Suppose we need the transverse strain of Si4GeSn2C5 (Pm) to be 0.8 %, to within 0.1 %. At which strain along [100] under uniaxial stress does that happen? Calculations with PET-OMAD-S in UPET 0.3.1 can tell us. Keep in mind that runs can only be done at the following settings: -2.4, -1.2, +1.2 and +2.4 %.

As a first run, we take −1.2 %. This gives 0.4 %. So far the value is too low. Since a crystal that is stretched in one direction usually shrinks across it, the next setting should lie on the side this points to, so we try −2.4 %. It gives 0.8 %. This result is close enough to the target of 0.8 %, and the search stops here after two runs.